For NaLiNb2O6 (R3), we look for the pressure at which the minimum optical phonon frequency comes to 127.2 cm⁻¹, allowing a deviation of 0.5 cm⁻¹. Each run uses PBEsol in Quantum ESPRESSO. Calculations are available only at the following settings: 0, 2, 4 and 8 GPa.

Starting at 0 GPa, the calculation yields 124.7 cm⁻¹. Here the first result is too low, and it came from an extreme setting. That leaves settings on one side only. Taking 2 GPa next, we obtain 127.4 cm⁻¹. We have reached the target of 127.2 cm⁻¹ within the tolerance, so we stop.